The task is to find the strain along [1-100] under uniaxial stress at which B (R-3m) has a uniaxial stress of −6.60 GPa, within 1.00 GPa. The runs use PET-MAD-S 1.6 in UPET 0.3.1. Only the following settings are available: -3, -1.5, +1.5 and +3 %.

To begin, +1.5 % is tried, giving 6.06 GPa.

The value so far is too high. Since more stretching needs more tensile stress, the next setting is −1.5 %, which gives −6.45 GPa.

Here the result meets the target of −6.60 GPa within the tolerance, and the search is finished.